This part records a search among 10 films that contain aluminium for an electron affinity of 3.687 eV, within 0.030 eV. Each candidate was calculated on its own with PBE in GPAW. Before these calculations, the crystal structures were relaxed with PBEsol. Earlier calculations give the band gap for all candidates. I list them below.

| candidate | crystal structure | film | band gap (eV) |
|---|---|---|---|
| Al2InAs3(11-20) | P3m1 | 6.2 Å | 0.367 |
| InAlSb2(11-20) | R3m | 4.5 Å | 1.311 |
| Al2BiAs(11-20) | P3m1 | 6.4 Å | 0.265 |
| Al5As4P(100) | I-4 | 17.8 Å | 0.419 |
| AlGa2As2P(11-20) | P3m1 | 7.9 Å | 1.101 |
| Al2O3(11-20) | R-3c | 4.8 Å | 2.940 |
| AlAs(110) | zinc blende | 18.1 Å | 0.930 |
| AlP(110) | zinc blende | 3.9 Å | 2.290 |
| AlGa2P3(100) | I-4m2 | 3.9 Å | 2.069 |
| Al2InP3(11-20) | P3m1 | 7.9 Å | 1.416 |

Among films that contain aluminium, the earlier calculations mostly pair a larger band gap with a smaller electron affinity. I applied this rule only to films that contain aluminium when choosing the next candidate.

I calculated AlP(110) first. The result was 3.598 eV. The value lies below the target, so I went on to AlGa2P3(100), whose band gap is smaller (2.069 eV). It gave 3.671 eV. With this result within the tolerance, the search is over after two runs, and this is the crystal I was after.